Using SIESTA at the PBE level, we search for the share of Li replaced by Na at which LiC (Immm) attains a lattice parameter b of 5.116 Å, to within 0.030 Å. The search is restricted to the discrete settings 0, 25, 50, 75 and 100 %.

At 0 %, the first run returns 4.856 Å.
With the extreme setting yielding an insufficient value in the first run, the remaining candidates all lie on a single side. The subsequent calculation at 25 % returns 5.001 Å.
A linear estimate from the two latest runs gives approximately 45 %. Running at the nearest available setting, 50 %, yields 5.110 Å.
The result agrees with 5.116 Å to within the tolerance, so the search ends here, after three runs in total.

The table below collects every run reported here, in the sequence in which it was performed.

```
share replaced (%)  b (Å)
0                   4.856
25                  5.001
50                  5.110
```